Which of the crystals that contain magnesium has the wanted density of states near the Fermi level

Among 10 crystals that contain magnesium, we look for one with a density of states near the Fermi level of 0.097 states/eV per atom, within 0.020 states/eV per atom. Each candidate is calculated in turn with LDA in Quantum ESPRESSO. The geometries come from an earlier relaxation with PBE.

The mean atomic mass of each candidate is already known and listed below.

| candidate | structure | mean atomic mass (u) |
|---|---|---|
| Mg2CuAg | P4/mmm | 55 |
| Mg2Sn | antifluorite | 56 |
| BaSrMgReO6 | F-43m | 53 |
| MgCuO2 | P-6m2 | 30 |
| Mg2Co | CdI2 type | 36 |
| MgCdAg2 | P4/mmm | 88 |
| MgPtSb | half-Heusler | 114 |
| Mg3Sn | Cu3Au type | 48 |
| Mg2CuGeO4 | Cm | 31 |
| MgNiPCl | I-4m2 | 37 |

Earlier results for crystals that contain magnesium show that those with a higher mean atomic mass mostly have a lower density of states near the Fermi level. This guides the choice among the candidates.

First comes Mg2CuGeO4, whose density of states near the Fermi level is 0.338 states/eV per atom. Since the value exceeds the target, Mg2Sn follows, with a higher mean atomic mass of 56 u. It yields 0.093 states/eV per atom. This result lies within the tolerance, which identifies the crystal being searched for.